# Finding the biaxial strain in the (010) plane at which Sc3Al4GaN8 (Cm) reaches a target density

The aim is to find the biaxial strain in the (010) plane at which Sc3Al4GaN8 (Cm) has a density of 3.79 g/cm³, to within 0.01 g/cm³. The runs use r2SCAN in VASP. The available settings are -2, -1, 0, +1 and +2 %, and no others.

The first run, at 0 %, gives 3.70 g/cm³. We are too low at the moment. Since stretching a crystal usually lowers its density, -1 % is the sensible next step. It comes out at 3.74 g/cm³. Going by a straight line through the last two results, the target should be near -2.2 %. At -2 %, the nearest setting, we get 3.78 g/cm³. Close enough to the target of 3.79 g/cm³. The search ends after three runs.